**Screening of crystals of space group Cm for a chosen effective hole mass**

Which of 15 crystals of space group Cm has an effective hole mass of 0.443 mₑ, within 0.030 mₑ? To answer this, the effective hole mass was calculated for one candidate at a time with r2SCAN in VASP 6.6.1. The band gap of each candidate, known from earlier calculations, is listed in the following table.

<table>
<tr><th>candidate</th><th>band gap (eV)</th></tr>
<tr><td>Al8In2As5P5</td><td>1.469</td></tr>
<tr><td>Cd2Pb3TeSe4</td><td>0.609</td></tr>
<tr><td>Al4As3P</td><td>2.081</td></tr>
<tr><td>ScIn3N4</td><td>1.051</td></tr>
<tr><td>MgZn2O3</td><td>1.964</td></tr>
<tr><td>ZrSnPb2O6</td><td>3.059</td></tr>
<tr><td>Zn2BeHg3Se6</td><td>0.370</td></tr>
<tr><td>Mg2Zn3Cd2HgTe8</td><td>1.365</td></tr>
<tr><td>Li2AsPS6</td><td>1.764</td></tr>
<tr><td>BeCd4Te3Se2</td><td>1.087</td></tr>
<tr><td>Hf2Si2SO7</td><td>3.876</td></tr>
<tr><td>GaAl3As4</td><td>1.480</td></tr>
<tr><td>Y2ScInN4</td><td>1.379</td></tr>
<tr><td>GeSnTeSe</td><td>0.317</td></tr>
<tr><td>Zn3CdTeSeS2</td><td>0.916</td></tr>
</table>

In earlier results for crystals of space group Cm, a larger band gap usually came with a larger effective hole mass. Candidates were selected with this in mind. Calculation starts with Zn3CdTeSeS2, which gives 0.333 mₑ. Since the value falls short, a candidate with a larger band gap comes next. That is ScIn3N4 (1.051 eV), which gives 0.375 mₑ. Below target. Next is Mg2Zn3Cd2HgTe8, chosen for its larger band gap (1.365 eV), with the result 0.265 mₑ. This step, to Mg2Zn3Cd2HgTe8, took the result away from the target despite the rule of thumb, and the band gap is therefore not all that matters. Since the value is below the target, the next choice is Li2AsPS6, whose band gap is larger at 1.764 eV. The result is 1.130 mₑ. Joining the last two results by a straight line gives an estimated band gap of about 1.447 eV, and Al8In2As5P5, with 1.469 eV, is the closest candidate left. Its result is 0.424 mₑ. Because this result lies within the tolerance, this crystal is the one sought, identified after five runs.